Calculations with PBEsol in VASP were used to find the thickness of a film with (11-20) faces that brought the minimum direct gap of ZnS (wurtzite) to 2.55 eV, within 0.01 eV. Settings available for the runs: 5.7, 7.6, 9.5 and 11.3 Å. Nothing in between could be run.

First run at 9.5 Å: 2.62 eV.

Since the value was too high and one run gave no direction, the next run was placed at 11.3 Å. Result: 2.55 eV.

This result was close enough to the target of 2.55 eV, within the tolerance, and the search was finished.